I searched 10 crystals of space group I-4m2 for a minimum direct gap of 1.660 eV, with a tolerance of 0.100 eV, calculating one candidate at a time with LDA in GPAW.

For each candidate, the mean nearest-neighbour distance is known from earlier calculations and is shown below.

| candidate | mean nearest-neighbour distance (Å) |
|---|---|
| HfSiO4 | 1.821 |
| ZrSiO4 | 1.820 |
| Zn2CdS3 | 2.328 |
| AlGa2P3 | 2.352 |
| AlGa2Sb3 | 2.623 |
| AlIn2Sb3 | 2.714 |
| MgZn2SeS2 | 2.344 |
| YTaSi2O8 | 1.714 |
| TiSiO4 | 1.790 |
| LuTaSi2O8 | 1.709 |

Earlier results for crystals of space group I-4m2 suggest that the minimum direct gap is mostly smaller when the mean nearest-neighbour distance is larger. That guided my choice. For ZrSiO4, my first candidate, the minimum direct gap is 3.585 eV. This is too high, so a crystal with a larger mean nearest-neighbour distance is next: MgZn2SeS2, with 2.344 Å. It gives 1.973 eV. A linear estimate from the last two results gives a mean nearest-neighbour distance of roughly 2.446 Å, so I went with AlGa2P3 (2.352 Å), the closest left, and got 1.657 eV. That matches 1.660 eV, so this is the crystal I was after, found in three runs.